For TlSe (P6_3/mmc), the question is which biaxial strain in the (0001) plane gives a volume per atom of 31.920 Å³ within 0.030 Å³. Each run is a PET-OMAD-S calculation in UPET. The entries for this crystal cover -0.5, 0, +0.5 and +1 % and no other settings.

The search begins at 0 % with a result of 32.149 Å³. The last result is too high. As stretching a crystal usually gives it more volume, the next candidate is -0.5 %, whose run gives 31.938 Å³. This satisfies the tolerance. No more settings are tried.